The task is to find, among 10 crystals that contain tellurium, a crystal whose effective hole mass is 0.6 mₑ within 0.1 mₑ. I run PBE in CP2K for one candidate after another. The crystal structures come from an earlier relaxation with LDA.

Before starting, I list the band gap of the candidates, which earlier calculations have already provided.

| candidate | structure | band gap (eV) |
|---|---|---|
| Zn4CdTe5 | I-4m2 | 1.26 |
| Na2Zn3Te4 | P-43m | 1.05 |
| Cs4WTeO6 | P3 | 2.25 |
| KTlTeCl6 | R-3m | 2.24 |
| Hf2TeSO2 | P2_1 | 1.87 |
| Zn5CdTe6 | C222 | 0.55 |
| ZrHf3Te2S2O4 | P1 | 1.74 |
| Li2Zn3Te4 | P-43m | 1.56 |
| MgZnCdHg3Te6 | P1 | 0.32 |
| KTlTeCl6 | F-43m | 2.24 |

To pick candidates, I rely on what earlier results show for crystals that contain tellurium: those with a larger band gap mostly have a larger effective hole mass. My first calculation is for KTlTeCl6 (R-3m), which gives 2.0 mₑ. The result is above the target. I therefore choose Na2Zn3Te4, with a smaller band gap of 1.05 eV, and get 0.2 mₑ. The last two results, joined by a straight line, point to a band gap of about 1.31 eV. I pick Zn4CdTe5, the nearest remaining candidate with 1.26 eV, which gives 0.2 mₑ. Too low. The next candidate should have a larger band gap, so I pick Li2Zn3Te4 (1.56 eV), which gives 0.2 mₑ. I need a higher value, so I go to a crystal with a larger band gap. For Hf2TeSO2, with 1.87 eV, I get 0.6 mₑ. So this crystal is the one I wanted, and I stop here.